Among 9 films with (11-20) faces, we look for an ionisation energy of 5.88 eV, within 0.06 eV. Calculations with PBE+D3(BJ) in VASP handle one candidate at a time. The atomic positions and cells come from an earlier relaxation with PBEsol.

The band gap of every candidate is known from previous calculations. Here they are.

```
candidate        crystal structure             film  band gap (eV)
LaAgO2(11-20)                 R-3m            3.8 Å          2.779
SnC(11-20)                wurtzite  3.6 Å, H-capped          3.719
CaGe2(11-20)                P6_3mc            8.0 Å          0.393
Mg2Zn3S5(11-20)                R3m            7.7 Å          2.871
BeGeAs2(11-20)                 R3m            3.8 Å          0.901
Al3AsP2(11-20)                P3m1            7.8 Å          1.254
Zn2SeS(11-20)                  R3m            3.9 Å          2.665
Mg2BrCl3(11-20)              P-6m2           10.8 Å          3.019
MgZn3S4(11-20)                P3m1            9.6 Å          2.806
```

Earlier results for films with (11-20) faces show a pattern. Those with a larger band gap mostly have a higher ionisation energy. That helps steer the search.

The first candidate is Mg2BrCl3(11-20). Its ionisation energy comes out at 6.60 eV. The result is too high. The next pick is Zn2SeS(11-20), with a smaller band gap of 2.665 eV. It returns 5.89 eV. That makes this crystal the answer. It took two runs to find it.